**Which biaxial strain in the (0001) plane gives ZnS (P6_3mc) the strain normal to the plane we want**

Here's the question. At what biaxial strain in the (0001) plane does the strain normal to the plane of ZnS (P6_3mc) reach -0.579 %, within 0.100 %? We answer it with PET-OMat-S calculations in UPET 0.3.1. Runs are possible at -2, -1, +1 and +2 %. That's the full list.

Let's begin at +2 %. We get -1.102 %. So far the value is too low. We know that a crystal that is stretched in a plane usually gets thinner across it. So the next setting is -1 %. It gives 0.573 %.

The straight line through the last two results reaches the target near +1.1 %. So next is +1 %, the closest we have. That gives -0.571 %. That is within the tolerance. We stop here.